Among 13 crystals of space group R-3, one with a volume per atom within 0.500 Å³ of 10.042 Å³ is sought. Calculations with PBEsol in the unnamed code are run for one candidate at a time. Below, each candidate is shown with its mean atomic mass, which is available in advance.

| candidate | mean atomic mass (u) |
|---|---|
| MgGeSe3 | 66.8 |
| MgHfO3 | 50.2 |
| La2ZnSiO6 | 46.7 |
| AlCuC2O6 | 21.1 |
| KNbO3 | 36.0 |
| CdMoF6 | 40.3 |
| GaCuC2O6 | 25.3 |
| CdPbO3 | 73.5 |
| SiPbB2O6 | 35.3 |
| CuAg4AuSn6 | 117.0 |
| InCuC2O6 | 29.8 |
| Zr3Au4 | 151.7 |
| Y3Ag4 | 99.7 |

Earlier results for crystals of space group R-3 show that those with a higher mean atomic mass mostly have a larger volume per atom. This guides the choice of candidates.

1. The first candidate is CdPbO3, and its volume per atom comes out as 13.947 Å³.
2. That is too high, so a crystal with a lower mean atomic mass comes next: CdMoF6, with 40.3 u. It gives 15.400 Å³.
3. Contrary to the rule of thumb, CdMoF6 took the value further from the target. Clearly mean atomic mass does not decide everything, and the search continues. Since the value is above the target, a candidate with a lower mean atomic mass is chosen: AlCuC2O6, at 21.1 u. Its result is 8.998 Å³.
4. A linear estimate from the last two results gives a mean atomic mass of about 24.2 u. With 25.3 u, GaCuC2O6 is the closest of the remaining crystals, and it yields 9.346 Å³.
5. With the result too low, InCuC2O6 follows, having a higher mean atomic mass of 29.8 u. It gives 10.319 Å³.

Here the search is complete. This is the crystal that matches 10.042 Å³.